This search concerns CsBr (CsCl type): which pressure gives an entropy at 298 K of 49.6 J/(K·mol of atoms), within 0.6 J/(K·mol of atoms)? Each run is a PBEsol calculation in VASP 6.6.1. Only the settings 0, 2, 4 and 8 GPa are available, so the search is limited to these values.

The search opens with a run at 8 GPa, which gives 45.5 J/(K·mol of atoms). The value from the first run, made at the extreme setting, is too low. With only one direction left, we take 4 GPa next. The result is 49.3 J/(K·mol of atoms). That is within the tolerance, and the search ends after two runs.